## Electron affinity of films that contain phosphorus: screening for a target value

One candidate at a time, rSCAN calculations in GPAW are used to find which of 10 films that contain phosphorus reaches an electron affinity of 4.6 eV, to within 0.1 eV. Relaxation of the structures had been done with PBEsol in advance. The band gap of each candidate, taken from earlier calculations, is listed below.

```
candidate         crystal structure    film  band gap (eV)
GaInP2(11-20)                   R3m   8.0 Å          1.583
BP(10-10)                  wurtzite  11.0 Å          0.699
Al4AsP3(010)                     Cm   3.9 Å          2.462
Ga4Sb2AsP(010)                   Cm   4.1 Å          1.560
AlGaInP3(11-20)                P3m1   7.9 Å          1.614
AlP(10-10)                 wurtzite  16.7 Å          2.132
Al2GaAsP2(010)                 Imm2  17.6 Å          1.256
GaAlP2(100)                  Pmn2_1   3.8 Å          2.389
GaP(11-20)                 wurtzite   9.6 Å          1.879
AlGa2AsP2(11-20)               P3m1   3.9 Å          2.164
```

For films that contain phosphorus, a larger band gap has mostly been found together with a smaller electron affinity in earlier results. The next candidate was selected on this basis. Starting with GaAlP2(100), an electron affinity of 3.8 eV is obtained. This is too low, so a crystal with a smaller band gap is taken next: BP(10-10), with 0.699 eV. It gives 4.5 eV. With this result the search ends, since this crystal is the one being looked for.